The goal is to find, among 9 crystals of space group P4/mbm, a crystal whose formation energy is -0.89 eV/atom to within 0.04 eV/atom. The formation energy was computed with r2SCAN+rVV10 in VASP, candidate by candidate.

These are the volume per atom values from earlier calculations, one per candidate:

```
candidate	volume per atom (Å³)
Lu2Pd2Pb	21.122
SrHfO3	13.529
Mo3B2	11.339
Al2Mo3	15.111
Zr2TiSi2	17.597
TiTa2Si2	15.300
Lu2Pd2Sn	20.603
TiNb2Si2	15.547
Mo3C2	10.957
```

Earlier results for crystals of space group P4/mbm show that a larger volume per atom mostly goes with a lower formation energy, so that's a useful guide for picking the next candidate.

First up: Mo3B2, with a formation energy of -0.41 eV/atom. Since the result is above the target, I picked a crystal with a larger volume per atom, Al2Mo3 with 15.111 Å³, and got 0.00 eV/atom. Al2Mo3 went in the opposite direction to what the volume per atom suggested, so the volume per atom is only a rough guide. Since the result is above the target, I picked a crystal with a larger volume per atom, Zr2TiSi2 with 17.597 Å³, and got -0.91 eV/atom. It's within the tolerance, so this is the one. Total: three runs.